Question: which of the 12 crystals of two elements has a minimum direct gap of 3.589 eV, within 0.200 eV? I calculate the minimum direct gap with WC in ABINIT, one candidate at a time. Structure relaxation was done earlier, with r2SCAN.

For all candidates the mean atomic mass is known beforehand, as listed here:

| candidate | mean atomic mass (u) |
|---|---|
| NaBr (rock salt) | 51.45 |
| SiC (R3m) | 20.05 |
| Si7Ge (P-43m) | 33.65 |
| TiO2 (P6_222) | 26.62 |
| NbN (I4_1md) | 53.46 |
| Cu2O (Pn-3m) | 47.70 |
| SiO2 (P2_1) | 20.03 |
| AlAs (zinc blende) | 50.95 |
| GeS (wurtzite) | 52.34 |
| ZnO (wurtzite) | 40.69 |
| BeO (P4_2/mnm) | 12.51 |
| SiC (zinc blende) | 20.05 |

My choice follows earlier results for crystals of two elements, in which a higher mean atomic mass mostly came with a smaller minimum direct gap.

First candidate: GeS. Its minimum direct gap comes out as 1.508 eV. Below target, so I go to ZnO, with a lower mean atomic mass of 40.69 u, and get 0.748 eV. ZnO does not follow the guide: its result is further off. So mean atomic mass is not the only thing that matters, and I continue. Since the value is too low, I pick SiC (zinc blende), whose mean atomic mass is lower at 20.05 u. Result: 4.485 eV. Drawing a straight line through the last two points, I expect the target near a mean atomic mass of 25.00 u. I take TiO2 (26.62 u) and get 3.491 eV. This is the crystal sought. Search finished after four runs.